The runs below search 11 crystals that contain lithium for one with a formation energy of -1.26 eV/atom, within 0.07 eV/atom. Candidates are taken in turn, and each is calculated with MACE-MPA-0 in MACE. For each candidate, the volume per atom is already available from earlier calculations and is collected in the table that follows.

| candidate | structure | volume per atom (Å³) |
|---|---|---|
| Li2CdSiO4 | C2/m | 10.10 |
| Li2CuSb | Heusler | 16.00 |
| KLiNbBiO6 | R3 | 13.85 |
| CsLiTe2 | P6_3/mmc | 42.45 |
| LiAl | Fd-3m | 15.95 |
| LiAlPb2O6 | P-31m | 11.86 |
| NaLiCu2O4 | P-1 | 11.08 |
| LiInSe2 | R-3m | 21.88 |
| Li4SO3 | P3m1 | 10.04 |
| LiGaO2 | P4_12_12 | 11.72 |
| Na7LiO4 | C2/m | 15.78 |

Among crystals that contain lithium, earlier results indicate that a larger volume per atom mostly goes with a higher formation energy, so the search was steered by the volume per atom of each candidate.

For LiAlPb2O6, the first crystal tried, the result is -1.50 eV/atom. That result is too low, so the next candidate is a crystal with a larger volume per atom: Na7LiO4, whose volume per atom is 15.78 Å³. It gives -1.28 eV/atom. This crystal is the one that was looked for, and the search stopped here.